# The biaxial strain in its plane at which SnO (single layer) reaches the wanted band gap

Our aim was to tune the biaxial strain in its plane until the band gap of SnO (single layer) came within 0.010 eV of 2.391 eV. All runs were done in GPAW 26.7.0 with PBEsol. Only the settings -1.6, -0.8, 0, +0.8 and +1.6 % were possible for the runs.

The run at 0 % comes out at 2.435 eV. This is too high, and one run cannot tell us which way to go, so we tried −1.6 % next. It gives 2.326 eV. Following a straight line through the two latest points, the target should be at roughly −0.65 %. At −0.8 %, the closest setting available, we get 2.385 eV. This is close enough to 2.391 eV, and we are done after three runs.